**Which pressure puts the volume per atom of AlN (rock salt) where I want it**

I want to find the pressure at which the volume per atom of AlN (rock salt) reaches 8.18 Å³, within 0.01 Å³, using PBEsol calculations in the unnamed plane-wave code. The settings open to me are 0, 1.5, 3 and 6 GPa, and nothing else.

I started at 1.5 GPa and got 8.23 Å³.

So far the result is too high. I know that pressure lowers the volume per atom, so the next setting to try was 3 GPa. It gave 8.18 Å³.

Good enough: the result is within tolerance, and I made two runs in total.